## Target formation energy search across crystals that contain gallium

We go through 11 crystals that contain gallium one at a time, computing the formation energy with SevenNet-0+D3(BJ) in SevenNet, until one lands within 0.050 eV/atom of -0.698 eV/atom.

We already have the mean atomic mass of each candidate, listed here:

| candidate | structure | mean atomic mass (u) |
|---|---|---|
| Ga2BP3 | Pm | 40.53 |
| Al3Ga4As7 | P1 | 63.16 |
| GaInCu2O4 | Pmma | 46.95 |
| GaBi5Te5Se4 | P3m1 | 137.90 |
| ZnGa2Se2S2 | Cmm2 | 60.98 |
| Ga2In3Sb5 | C2 | 109.27 |
| GaSbAs2 | R3m | 85.33 |
| Ga5As3P2 | R3m | 63.53 |
| GaSe | R3m | 74.35 |
| Al3GaO6 | R-3 | 24.67 |
| Ga7InS8 | P3m1 | 53.71 |

Earlier results for crystals that contain gallium show that those with a higher mean atomic mass mostly have a higher formation energy. This guides the choice of candidates.

We start with GaInCu2O4 and get -1.252 eV/atom. The result lies below the target. Next is GaSe, whose mean atomic mass is higher (74.35 u), and it yields -0.580 eV/atom. We fit a straight line to the last two results and find a mean atomic mass of about 69.54 u. Among the rest, Ga5As3P2 (63.53 u) is nearest. It gives -0.343 eV/atom. The value for Ga5As3P2 drifts away from the target. The mean atomic mass guides the search only in part, and we proceed. Since the value is too high, we try Ga7InS8, which has a lower mean atomic mass (53.71 u). Result: -0.699 eV/atom. That settles it. This crystal is the one sought, found after four runs.